Which of 14 crystals of space group P-6m2 has a maximum zone-centre phonon frequency without LO shift of 881 cm⁻¹, within 30 cm⁻¹? To find out, we calculate the maximum zone-centre phonon frequency without LO shift for one candidate after another with LDA in SIESTA.

For each candidate, the volume per atom is known from earlier work, and the table below summarises it.

| candidate | volume per atom (Å³) |
|---|---|
| TaWS4 | 17.58 |
| GePbC2 | 17.35 |
| K2ZnCdAs2 | 26.41 |
| MoTeSe | 21.93 |
| HfNb3 | 18.33 |
| GeSnC2 | 16.69 |
| TaAsI | 22.02 |
| TaAsBr | 19.86 |
| NaZnCO3F | 10.67 |
| GaInTeSe | 28.86 |
| Sr2IBr3 | 44.87 |
| InTe | 34.00 |
| TiWN2 | 9.58 |
| TaAsCl | 18.71 |

Among crystals of space group P-6m2, a larger volume per atom has mostly gone together with a lower maximum zone-centre phonon frequency without LO shift in earlier results. We use this to choose the next candidate.

The search begins with InTe, at 215 cm⁻¹. Below target. A candidate with a smaller volume per atom is taken: GePbC2, volume per atom = 17.35 Å³, giving 812 cm⁻¹. Drawing a straight line through the two latest results suggests a volume per atom of roughly 15.43 Å³. The closest remaining crystal is GeSnC2, at 16.69 Å³, which yields 880 cm⁻¹. With this result the search is complete, as this crystal is the one we set out to find.